GaAlAs2 (P-4m2): in-plane stress as controlled by biaxial strain in the (001) plane

The aim is to find the biaxial strain in the (001) plane at which GaAlAs2 (P-4m2) has an in-plane stress of 0.86 GPa (tolerance 0.10 GPa). Calculations were run with GFN1-xTB in tblite. The available settings are limited to -1.6, -0.8, +0.8 and +1.6 %.

The search begins at +0.8 %, which yields 0.60 GPa. The value so far is too low. Since more stretching needs more tensile stress, the next run used +1.6 %, which gave 1.15 GPa. The search ends without a match. The target of 0.86 GPa lies between the results for +0.8 % and +1.6 %, which are neighbours among the available settings, yet both are outside the tolerance. +0.8 % comes closest with 0.60 GPa. Interpolating linearly gives roughly +1.18 %.